We search for the share of Mg replaced by In that brings the lattice parameter c of Mg3ZnO4 (Pmmm) to 6.00 Å. The tolerance is 0.01 Å. All runs use PET-MAD-S 1.6 in UPET. Runs are possible only at 0, 4.17, 8.33 and 16.67 %.

The first run, at 8.33 %, gives 6.04 Å. This lies above the target. A second run at 0 % should show which way to go. It yields 5.97 Å.

A straight line through the last two runs reaches the target at about 3.6 %. The nearest available setting is 4.17 %. It gives 6.00 Å. The result lies within the tolerance. No further runs are needed.